Looking for the strain along [100] under uniaxial stress that gives Si2GeSnO8 (Immm) a uniaxial stress of 4.769 GPa (within 0.900 GPa). Using r2SCAN in VASP 6.6.1. We can compute at -2, -1, +1 and +2 % and at no other settings.

First calculation at -1 % gives -4.851 GPa. Value too low at this point. More stretching needs more tensile stress, so we try +1 % next. The run gives 4.537 GPa. Close enough to 4.769 GPa. Search done after two runs.